## Finding the strain along [110] under uniaxial stress that gives SrTiO3 (cubic perovskite) a chosen volume per atom

The target is a volume per atom of 12.25 Å³ for SrTiO3 (cubic perovskite), within 0.02 Å³, and the variable to adjust is the strain along [110] under uniaxial stress. Each run was a calculation with MACE-MPA-0 in MACE 0.3.16. It should be said that runs could only be carried out at -2.4, -1.2, 0, +1.2 and +2.4 %, and no intermediate settings were considered.

I started at −1.2 %, which gives 12.19 Å³. It is known that stretching a crystal usually gives it more volume. As the result up to this point was too low, this pointed towards +1.2 %, which gave 12.34 Å³. A straight line through the last two runs reaches the target at about −0.2 %. The nearest available setting is 0 %, which gives 12.26 Å³. This lies close enough to the target of 12.25 Å³, and the search was therefore stopped after three runs.